At which thickness of a film with (111) faces does the mean nearest-neighbour distance of Nb (bcc) reach 2.72 Å, within 0.01 Å? We answer this with PBEsol calculations in VASP 6.6.1. Runs can be performed at 3.8, 8.5, 13.2 and 17.9 Å, but not at any intermediate setting.

At 17.9 Å, the first result is 2.74 Å. The first run used an end setting of the range and gave a value that is too high, so only settings on one side remain. We therefore continue with 13.2 Å, which gives 2.72 Å. The result falls within the tolerance, and no further runs are needed.